The aim is to find the pressure at which La2TiGaO6 (P4/mmm) has a lattice parameter a of 3.855 Å, to within 0.006 Å. Runs are made with CHGNet 0.3.0 in the chgnet package. Possible runs are restricted to the settings 0, 5, 10, 15 and 20 GPa.

The first run, at 0 GPa, gives 3.945 Å. The value so far is too high. Since pressure usually shortens the lattice parameters, the next setting should lie on the side that corrects this, so the next run uses 10 GPa. It gives 3.878 Å. A linear estimate through the two latest runs points to about 13.4 GPa. Taking the nearest setting, 15 GPa, we obtain 3.853 Å. That is close enough to the target 3.855 Å, and the search ends after three runs.

For reference, here are the runs described above, listed in the order they were done.

\begin{tabular}{lr}
\hline
pressure (GPa) & a (Å) \\
\hline
0 & 3.945 \\
10 & 3.878 \\
15 & 3.853 \\
\hline
\end{tabular}